The aim of this part was to find the thickness of a film with (001) faces at which the band gap of KCl (rock salt) reached 4.986 eV, within 0.004 eV. To answer this, calculations were run with PBE+D3(BJ) in VASP. The atomic positions and cell shapes came from an earlier relaxation with PBEsol. The only settings at which runs could be carried out were 6.2, 9.4, 12.5 and 15.6 Å.

The search began at 12.5 Å, with a result of 5.053 eV. The value was above the target. Since one run could not show the direction, a second run was made at 15.6 Å, which gave 5.072 eV. Going the other way, the next run was made at 9.4 Å. It gave 5.016 eV. Since the last step moved toward the target without reaching it, the next run was made further on, at 6.2 Å, and gave 4.986 eV. Since this lay within the tolerance, no further runs were needed, and four runs had been made in total.

For reference, the runs from this section were collected in the following table in the order they were made.

| thickness (Å) | band gap (eV) |
|---|---|
| 12.5 | 5.053 |
| 15.6 | 5.072 |
| 9.4 | 5.016 |
| 6.2 | 4.986 |